# A search of crystals of space group Pnma for a specified volume per atom

Using PET-OMat-S in UPET, we compute the volume per atom of 11 crystals of space group Pnma one by one until a candidate reaches 21.712 Å³ within 0.600 Å³. The candidates and their known mean atomic mass are as follows.

| candidate | mean atomic mass (u) |
|---|---|
| SrCaO2 | 39.92 |
| TiNiGe | 59.73 |
| LaF3 | 48.98 |
| YCu | 76.23 |
| Y3Ru | 91.95 |
| NiAgP | 65.85 |
| SrZrO3 | 45.37 |
| ScAlO3 | 23.99 |
| LuCrO3 | 54.99 |
| Lu2S3 | 89.22 |
| Ca3Au | 79.30 |

The choice follows a trend from earlier results: among crystals of space group Pnma, a higher mean atomic mass mostly comes with a larger volume per atom.

The first candidate is Y3Ru, whose volume per atom comes out at 26.780 Å³. A lower mean atomic mass should lower the result, so we calculate YCu, with 76.23 u, and find 21.514 Å³. YCu gives 21.514 Å³, within the tolerance, so the search stops here after two runs.